Tuning the uniaxial stress of IrO2 (rutile) through the strain along [001] under uniaxial stress

Using LAK in VASP 6.6.1, we search for the strain along [001] under uniaxial stress that gives IrO2 (rutile) a uniaxial stress of 14.6 GPa, within 1.0 GPa. At settings other than -3, -1.5, +1.5 and +3 %, no runs could be done.

Starting at -3 % gives a value of -14.3 GPa. Up to this point the value was too low. It is known that more stretching needs more tensile stress, so the search moved to +1.5 % and obtained 7.5 GPa. A linear estimate from the last two runs puts the target at about +3.0 %, so the next run is at +3 %, the nearest setting available. It gives 14.9 GPa. This is within the tolerance, so the search ended after three runs.